## The maximum zone-centre phonon frequency without LO shift of crystals of space group Pn-3m and the search for a given value

Using MACE-MPA-0 in MACE, I calculated the maximum zone-centre phonon frequency without LO shift for one candidate at a time, to find which of 14 crystals of space group Pn-3m reaches 439.74 cm⁻¹ within 10.00 cm⁻¹. Earlier calculations provide the mean nearest-neighbour distance for all of the candidates, which I list here.

```
candidate  mean nearest-neighbour distance (Å)
LiAg3O2                                  2.445
LiCu3O2                                  2.202
Na2O                                     2.175
Pd2Si3Ge                                 2.553
Ru2Si3Ge                                 2.486
Ni2Si3Ge                                 2.396
Ag2O                                     2.093
K3LiO2                                   2.702
Hg2O                                     2.294
Cu2O                                     1.858
In2O                                     2.212
Hg3P2                                    2.750
Rb3LiO2                                  2.858
Li2O                                     1.836
```

Among crystals of space group Pn-3m, a larger mean nearest-neighbour distance has mostly gone together with a lower maximum zone-centre phonon frequency without LO shift in earlier results, and this guided the search.

Starting with Ru2Si3Ge, I obtained a maximum zone-centre phonon frequency without LO shift of 295.90 cm⁻¹.

As the value was too low, I moved to Na2O, whose mean nearest-neighbour distance of 2.175 Å is smaller. It gave 435.85 cm⁻¹.

The search can stop here, as this crystal matches the target value, 439.74 cm⁻¹.